Biaxial strain in the (11-20) plane required for a given density of In2S3 (R-3c)

The task is to determine the biaxial strain in the (11-20) plane at which the density of In2S3 (R-3c) reaches 4.577 g/cm³, within 0.010 g/cm³. This is addressed by calculations with PET-OMat-S in UPET 0.3.1. Calculations are available only at the following settings: -1.5, 0, +1.5 and +3 %.

At 0 %, the initial run gives 4.719 g/cm³.

With the result too high, the next setting is chosen on the side indicated by physics: stretching a crystal usually lowers its density. The run at +3 % returns 4.577 g/cm³. The target of 4.577 g/cm³ is met at +3 %, with 4.577 g/cm³, after two runs.